Finding the pressure at which MgCdSeS (P3m1) reaches a target lattice parameter c

We want a lattice parameter c of 6.6738 Å for MgCdSeS (P3m1), within 0.0100 Å. The setting to change is the pressure. All runs are PET-OMAD-S calculations in UPET. Only a fixed set of settings can be used. These are 0, 1.5, 3 and 6 GPa.

At 0 GPa, the first run gives 6.7341 Å. So far the result is too high. Because pressure usually shortens the lattice parameters, the next setting is 1.5 GPa. It gives 6.6738 Å. The value matches 6.6738 Å within the tolerance, and no further run is needed.